The task is to find the shear strain between [110] and [001] that brings the minimum direct gap of KNbO3 (P4mm) to 3.89 eV within 0.03 eV. I use HSE06 in VASP 6.6.1 for each run. I can only carry out calculations at 0, +1.8, +3.6 and +5.4 % and at no other setting.

The first run, at +1.8 %, gives 4.36 eV. Too high. I need a second run to see which way to move, and at +5.4 % I obtain 4.45 eV.

That moved away from the target. I turn back and run at 0 %, which gives 3.91 eV. With this I have met the target of 3.89 eV after three runs.